## Volume per atom of LaAl2BiO6 (R32) as a function of biaxial strain in the (0001) plane

Goal: find the biaxial strain in the (0001) plane at which the volume per atom of LaAl2BiO6 (R32) equals 10.749 Å³ to within 0.030 Å³. Method: PET-OMAD-S calculations in UPET. The available settings are -1.5, -0.75, 0, +0.75 and +1.5 %. Values between them cannot be run.

The first run, at 0 %, gives 10.859 Å³. The next run uses -1.5 % and gives 10.611 Å³. This choice follows from two facts: the value so far is too high, and stretching a crystal usually gives it more volume. The linear estimate from the last two runs is about -0.67 %. At -0.75 %, the nearest available setting, the result is 10.732 Å³. No further runs are needed, because this value is within the tolerance. In total, the search took three runs.